**Data on PtMo (WC type): mean nearest-neighbour distance versus biaxial strain in the (0001) plane**

The search described below seeks the biaxial strain in the (0001) plane at which PtMo (WC type) has a mean nearest-neighbour distance of 2.729 Å, within 0.003 Å, with every run done with WC in Quantum ESPRESSO 7.5. Runs are available at -3, -2, -1 and 0 % and at no other settings, which means the setting in question can only be one of these.

The first run, at 0 %, gives 2.761 Å.

It is known that stretching a crystal usually moves its atoms apart. With the current value too high, this pointed the search toward −2 %, and the run there gave 2.728 Å.

Since the value is within the tolerance, the search ends at this run, having used two runs in total.

By interpolation between the runs, exactly 2.729 Å would fall at about −1.94 %.